The question is which of 13 films with (100) faces has a band gap of 2.279 eV, within 0.090 eV. The band gap is calculated with r2SCAN+D4 in the unnamed plane-wave code, one candidate after the other.

For each candidate, the mean nearest-neighbour distance is known from earlier calculations. The table shows these values.

| candidate | crystal structure | film | mean nearest-neighbour distance (Å) |
|---|---|---|---|
| Zn2GaNO2(100) | Cmc2_1 | 9.6 Å | 1.91 |
| KAg2AsO4(100) | I-42m | 8.8 Å | 1.96 |
| LaInO(100) | P4/nmm | 6.1 Å | 2.54 |
| ZnHgSe2(100) | Pna2_1 | 14.3 Å | 2.46 |
| Th2Ga(100) | I4/mcm | 11.2 Å | 3.05 |
| Ga5AsP3N(100) | Imm2 | 7.5 Å | 2.21 |
| Al2BN3(100) | Cmc2_1 | 4.5 Å | 1.68 |
| Sr2As(100) | I4/mmm | 7.1 Å | 3.21 |
| Ag2S3(100) | Fdd2 | 12.0 Å | 2.23 |
| InAg2BS4(100) | I-4 | 13.9 Å | 2.13 |
| Ba2Sr2P2O(100) | I4/mmm | 7.2 Å | 2.76 |
| LaBiTeO2(100) | I4mm | 8.1 Å | 2.38 |
| KAuS(100) | Cmcm | 12.5 Å | 2.61 |

Among films with (100) faces, a larger mean nearest-neighbour distance mostly goes with a smaller band gap. Earlier results show this, and the search uses it.

First candidate: Ag2S3(100). Result: 1.184 eV. The result is below the target. Next is Al2BN3(100), whose mean nearest-neighbour distance is smaller, at 1.68 Å. It gives 2.232 eV. The search is complete. This is the crystal it was looking for.